Out of 16 crystals of space group I-4m2 that contain selenium, which one has a volume per atom of 29.140 Å³, within 0.200 Å³? We calculate volume per atom one candidate at a time with r2SCAN in VASP 6.6.1. What we do know up front is the mean atomic mass of every candidate:

| candidate | mean atomic mass (u) |
|---|---|
| Be2Hg3Se4S | 96.77 |
| ZnCd2Se3 | 87.85 |
| ZrHfSe4 | 97.60 |
| Cd4HgSe5 | 104.51 |
| CdPbSeS | 107.66 |
| Zn5Te4Se | 91.63 |
| CdHgSeS | 106.01 |
| Zn5TeSe4 | 77.04 |
| Mg4CdSe3S2 | 51.07 |
| Sn4TeSeS2 | 93.19 |
| Ga2GeTe2Se2 | 89.32 |
| Zn2Cd3Te4Se | 105.74 |
| In2CuAsSe2 | 87.67 |
| Zn2CdSeS2 | 64.38 |
| BeCd2Te2Se | 94.67 |
| In2SnSe4 | 94.89 |

For crystals of space group I-4m2 that contain selenium, a higher mean atomic mass has mostly gone with a larger volume per atom in earlier results, so that's a useful guide here.

We start with ZnCd2Se3, and its volume per atom comes out at 26.724 Å³.

Since the result is below the target, we pick Cd4HgSe5 with its higher mean atomic mass of 104.51 u. That gives 29.067 Å³.

So this is the crystal we were looking for.